### Exercise: setting the mean nearest-neighbour distance of La5Pb3 (P6_3/mcm) by changing the biaxial strain in the (0001) plane

The goal is to find the biaxial strain in the (0001) plane that brings the mean nearest-neighbour distance of La5Pb3 (P6_3/mcm) to 3.3739 Å, with a tolerance of 0.0030 Å. Each run is a PBE calculation in VASP 6.6.1. You can only run the calculation at the following settings: -1.2, 0, +1.2 and +2.4 %.

Our first run is at 0 %. The result is 3.3399 Å.

The current value is too low. We know that stretching a crystal usually moves its atoms apart. That points to +1.2 % as the next setting, and it gives 3.3639 Å.

The direction was right, the step too small. At +2.4 %, further along, the result is 3.3746 Å.

We are within the tolerance now, so the search stops here after three runs.